Selecting from crystals that contain barium a crystal with a required formation energy

Which of 8 crystals that contain barium has a formation energy of -2.17 eV/atom, within 0.08 eV/atom? To find out, the formation energy was calculated for one candidate after another with PBE in VASP.

The table below lists the mean nearest-neighbour distance of each candidate, taken from earlier calculations.

```
candidate           mean nearest-neighbour distance (Å)
BaTi2PbO6 (Pmm2)                                 2.0264
BaNaCuO2 (C2/c)                                  2.0834
Ba2CaHf3O9 (Amm2)                                2.2016
Ba3CaAs2O (P4/mmm)                               2.7542
Ba2Pd4Ge3P (P4mm)                                2.7574
Ba2ZrRuO6 (P4/mmm)                               2.2175
Ba4CdO5 (I4/mmm)                                 2.4994
Ba2SrZr3O9 (Amm2)                                2.2466
```

The choice of candidates was guided by earlier results for crystals that contain barium, in which a larger mean nearest-neighbour distance is mostly accompanied by a higher formation energy.

The first candidate is BaTi2PbO6, and its formation energy comes out as -2.72 eV/atom. The result falls short of the target, so Ba2CaHf3O9 was chosen for its larger mean nearest-neighbour distance (2.2016 Å). It gives -3.34 eV/atom. For Ba2CaHf3O9 the value went the wrong way, which shows that the mean nearest-neighbour distance does not decide everything. The search carries on from here. Since the result is too low, I moved to Ba4CdO5, whose mean nearest-neighbour distance is larger at 2.4994 Å, and this gives -2.14 eV/atom. This meets the target: Ba4CdO5 gives -2.14 eV/atom, after three runs altogether.